**Which of the crystals of four elements has the wanted formation energy**

Search among 12 crystals of four elements for one with a formation energy of −3.18 eV/atom, with a tolerance of 0.10 eV/atom. The formation energy of each candidate is calculated in turn, with r2SCAN in VASP.

Previous calculations give these mean nearest-neighbour distances for the candidates.

```
candidate,mean nearest-neighbour distance (Å)
TaAl2SbO8 (P2),1.897
La2ScAlO6 (Fm-3m),2.068
HfTiV2O8 (P1),1.861
ZrPt3Si2Ge2 (Pm),2.486
Sc2AlInN4 (Cmmm),2.174
TiMo3CN3 (P3m1),2.149
TiTa2VSi4 (Pmm2),2.583
NiCu2Ag3Bi2 (R3m),2.739
Sr2ZrTiO6 (I4/m),2.111
Sc2TiSbO6 (R3),2.032
ScAl3B4N8 (Pm),1.645
HgPbTeS (P3m1),2.777
```

Earlier results for crystals of four elements show that those with a larger mean nearest-neighbour distance mostly have a higher formation energy. This guides the choice among the candidates.

First candidate: HgPbTeS, with a formation energy of −0.21 eV/atom.

With the value too high, Sc2TiSbO6 comes next for its smaller mean nearest-neighbour distance of 2.032 Å, and it gives −2.98 eV/atom.

The linear estimate from the last two results is a mean nearest-neighbour distance of about 1.978 Å. Of the crystals left, TaAl2SbO8, at 1.897 Å, is nearest, and it gives −2.81 eV/atom.

TaAl2SbO8 moves the value away from the target, contrary to the rule of thumb. The mean nearest-neighbour distance alone does not decide the outcome, so the search continues. With the value too high, HfTiV2O8 comes next for its smaller mean nearest-neighbour distance of 1.861 Å, and it gives −3.11 eV/atom.

Found it. This crystal meets the tolerance after four runs.